Aim: among 11 crystals of space group P-31m, find one with a mean nearest-neighbour distance of 2.019 Å, within 0.010 Å. Candidates are calculated one by one with PET-OMat-S in UPET.

The table lists the mean atomic mass of each candidate, which is already known.

```
candidate  mean atomic mass (u)
TiW5N6                       88
NiAs2O6                      34
CaSb2O6                      42
Nb2N                         67
PdAs2O6                      39
V6PN2                        41
SrPd2O6                      44
Tl2MoO6                      67
BaSb2O6                      53
V2N                          39
SrNi2O6                      33
```

For crystals of space group P-31m, earlier results link a higher mean atomic mass with a larger mean nearest-neighbour distance in most cases. That trend steers the choice of candidate.

1. For SrPd2O6, the first candidate, the mean nearest-neighbour distance is 2.042 Å.
2. Since the value is too high, PdAs2O6 is chosen for its lower mean atomic mass of 39 u. Its result is 1.914 Å.
3. Linear estimate from the last two results: a mean atomic mass of about 43 u. The closest remaining candidate is CaSb2O6, at 42 u. It gives 2.066 Å.
4. That is too high, so next comes a crystal with a lower mean atomic mass: V6PN2, at 41 u. It gives 2.028 Å.

Target met: V6PN2 gives 2.028 Å. The search took four runs.